## Finding the strain along [110] under uniaxial stress at which La2In8Ir (P4/mmm) has the required volume per atom

Calculations with PET-MAD-S 1.6 in UPET serve to determine the strain along [110] under uniaxial stress at which La2In8Ir (P4/mmm) reaches a volume per atom of 25.032 Å³, within 0.020 Å³. The accessible settings are limited to -2, -1, 0, +1 and +2 %, and no intermediate values can be run.

At 0 %, the first run gives 24.927 Å³. Physically, stretching a crystal usually gives it more volume. The value so far being too low, the next run uses +2 % and produces 25.164 Å³. The last two runs, joined by a straight line, put the target near +0.9 %. +1 % is the closest available setting and gives 25.042 Å³. This meets the target of 25.032 Å³ within the tolerance, and no further runs are needed after three runs.